**Finding the share of Ga replaced by Al at which GaAs (wurtzite) reaches a given band gap**

At what share of Ga replaced by Al does the band gap of GaAs (wurtzite) reach 1.729 eV, to within 0.060 eV? We answer this with calculations using PBEsol+D3 in SIESTA. We are restricted to the settings 0, 25, 50, 75 and 100 %, and no other runs can be performed.

We begin at 75 % and obtain 1.115 eV. That lies too low, but with only one result we cannot yet tell which way to move. A second run at 50 % gives 1.063 eV. That moved away from the target, so the next run is at 100 %, on the opposite side, and yields 1.720 eV. The result lies within the tolerance, and the search for 1.729 eV is complete after three runs.